**Share of Se replaced by S as a control parameter for the lattice parameter a of GeSnSe4 (single layer)**

Aim of this experiment: find the share of Se replaced by S that brings the lattice parameter a of GeSnSe4 (single layer) to 3.59 Å (tolerance 0.01 Å). Method: PBEsol, as implemented in GPAW. No settings other than 0, 25, 62.5, 87.5 and 100 % can be used for a run.

Run 1 is made at 0 %. Result: 3.69 Å. The first run used a setting at one end of the available range, and its result came out too high. Only settings on one side are left to try, so the next run uses 25 %. It gives 3.65 Å. The last two runs, joined by a straight line, point to roughly 62 %. At 62.5 %, the nearest setting available, the result is 3.59 Å. The target is reached within the tolerance after three runs, and the search is complete.